We searched 10 crystals of space group Pm-3m that contain carbon for a linear thermal expansion coefficient at 300 K of 7.5 ×10⁻⁶/K (tolerance 0.1 ×10⁻⁶/K), calculating one candidate after another with PET-OMAD-S in UPET.

From earlier calculations, the candidates have the following shear moduli:

| candidate | shear modulus (GPa) |
|---|---|
| Hf3NbC4 | 164.8 |
| Zr3TiC4 | 145.4 |
| HfTi3C4 | 145.5 |
| Sc3PbC | 78.7 |
| Zr4CN3 | 141.3 |
| Ti3InC | 79.0 |
| Ti4CN3 | 182.0 |
| Hf4CN3 | 170.1 |
| Ti3AlC | 91.8 |
| Lu3PbC | 60.0 |

Among earlier results for crystals of space group Pm-3m that contain carbon, those with a higher shear modulus mostly have a smaller linear thermal expansion coefficient at 300 K, which guides the choice here.

First up is Lu3PbC: its linear thermal expansion coefficient at 300 K comes out at 9.2 ×10⁻⁶/K. Too high. A higher shear modulus should help, so Zr4CN3 (141.3 GPa) comes next, giving 6.4 ×10⁻⁶/K. Too low. A lower shear modulus should help, so Ti3AlC (91.8 GPa) comes next, giving 5.8 ×10⁻⁶/K. With Ti3AlC the result drifted away from the target, against expectation from the shear modulus. So the shear modulus is not all that counts, and we went on. Since the value falls short, we chose Sc3PbC, with a lower shear modulus of 78.7 GPa, and obtained 9.3 ×10⁻⁶/K. The last two results, taken on a straight line, point to a shear modulus near 85.4 GPa. Next is Ti3InC, closest at 79.0 GPa. It gives 7.5 ×10⁻⁶/K. This crystal matches the target of 7.5 ×10⁻⁶/K, and the search stops.